Using SevenNet-0 in SevenNet, we calculated the substitution energy for one candidate at a time in order to find which of 11 point defects in crystals that contain titanium reaches 1.1 eV within 0.1 eV.

The table below gives the change in volume per atom of every candidate as known from previous calculations.

```
candidate  crystal structure                      defect  change in volume (%)
TiTaAl6                 Cmmm  In-doped, cell of 32 atoms                  1.42
TiO2                I4_1/amd  As-doped, cell of 30 atoms                  4.50
TiFe               CsCl type  Ru-doped, cell of 32 atoms                  0.90
TiZnO3                   R3c  In-doped, cell of 40 atoms                  1.37
TiN                rock salt  Gd-doped, cell of 32 atoms                  3.22
Ti2GaCuO6                 R3  In-doped, cell of 40 atoms                  2.51
Ti4CN3                  R-3m   O-doped, cell of 32 atoms                 −0.72
Mg2TiGeO6                 R3   F-doped, cell of 40 atoms                  0.93
Hf3TiC2N2               P4mm   S-doped, cell of 32 atoms                  2.32
TiAl3             Cu3Au type  Ge-doped, cell of 32 atoms                  0.05
HfTi4N5                 C2/m   O-doped, cell of 30 atoms                  0.06
```

In previous work on point defects in crystals that contain titanium, crystals with a larger change in volume per atom were found for the most part to have a higher substitution energy. This observation informed the order in which candidates were examined.

As-doped TiO2 was calculated first, with a substitution energy of 7.1 eV. Since the value was too high, F-doped Mg2TiGeO6 was calculated next, its change in volume per atom of 0.93 % being smaller. The result was −0.2 eV. A straight line through the last two results places the target at a change in volume per atom of about 1.57 %. Of the remaining candidates, In-doped TiTaAl6 (1.42 %) comes closest, and it gave 0.9 eV. The result lies below the target. The next candidate, S-doped Hf3TiC2N2, has a larger change in volume per atom (2.32 %) and gave 1.1 eV. As the value lies within the tolerance, this is the crystal sought, found after four runs.